The lattice parameter b of ReMo3Te8 (Pmm2) depends on the share of Te replaced by Sb. Runs with r2SCAN+rVV10 in the unnamed code are used to find where it comes to 13.855 Å, within 0.030 Å. Runs can only be done at 0, 3.12, 6.25 and 12.5 %. Nothing in between is available.

The first run, at 3.12 %, gives 14.044 Å. This is too high, and a single run does not show which way to go. A second run at 6.25 % gives 13.848 Å. This meets the tolerance, which ends the search after two runs. An exact value of 13.855 Å would lie at about 6.14 %, by interpolation between runs.